### Finding the thickness of a film with (110) faces that gives HgS (zinc blende) a target band gap

The band gap of HgS (zinc blende) should come to 1.03 eV, within 0.05 eV. Runs with r2SCAN in GPAW search for the thickness of a film with (110) faces that gives it. Runs are possible only at 4.2, 8.3, 12.5 and 16.7 Å.

The search starts at 16.7 Å, which gives 0.57 eV.

The opening run took the outermost setting and fell short of the target. This leaves a single direction open. Moving to 8.3 Å gives 1.03 eV. With this result inside the tolerance, the search is complete.